Goal for MnFe2CoNi8 (Pmm2): find the strain along [010] under uniaxial stress that gives a volume per atom of 11.277 Å³, to within 0.008 Å³. Runs are done in LAMMPS 22 Jul 2025 at the MEAM level. Calculations are limited to -2.4, -1.2, 0, +1.2 and +2.4 %.

The first setting tried is -2.4 %, which gives 11.174 Å³. Current value too low. As stretching a crystal usually gives it more volume, -1.2 % is the setting to try now. It gives 11.213 Å³. The last two runs, joined by a straight line, put the target near +0.8 %. Next is +1.2 %, the nearest available, with 11.295 Å³. Results at -1.2 % and +1.2 % lie on either side of the target. Next, 0 %: 11.253 Å³. Result: no setting found. The target, 11.277 Å³, lies between what 0 % and +1.2 % give. These two are neighbours and both fall outside the tolerance. Of the two, +1.2 % is closer, at 11.295 Å³. A linear estimate places the target near +0.7 %.